Out of 10 crystals of space group R3m, we look for a crystal whose c-axis lattice thermal conductivity at 300 K comes to 29.77 W/(m K), allowing 0.50 W/(m K). Its c-axis lattice thermal conductivity at 300 K is computed candidate by candidate with PBEsol in the unnamed code. The transverse speed of sound of every candidate is already known from earlier calculations, as the following table shows.

| candidate | transverse speed of sound (km/s) |
|---|---|
| Al7Sb3As4 | 2.9 |
| ZnCd4Te3Se2 | 1.7 |
| AlGaIn2Sb4 | 2.1 |
| Zn5Cd2S7 | 2.5 |
| Zn5Te2Se3 | 2.2 |
| Ga4In3Sb7 | 2.1 |
| AlGa2In2As5 | 2.5 |
| Ga3In2N5 | 3.4 |
| Cd5Te4Se | 1.6 |
| Cd4HgTe3Se2 | 1.5 |

The choice of candidates is guided by what earlier results show for crystals of space group R3m, namely that those with a higher transverse speed of sound mostly have a higher c-axis lattice thermal conductivity at 300 K.

1. We start with Cd4HgTe3Se2, for which the calculation gives 1.32 W/(m K).
2. Since the value lies below the target, we turn to a crystal with a higher transverse speed of sound, namely Ga3In2N5 with 3.4 km/s, and obtain 29.57 W/(m K).

Because this result meets the target of 29.77 W/(m K) within the tolerance, this crystal is the one the search was after.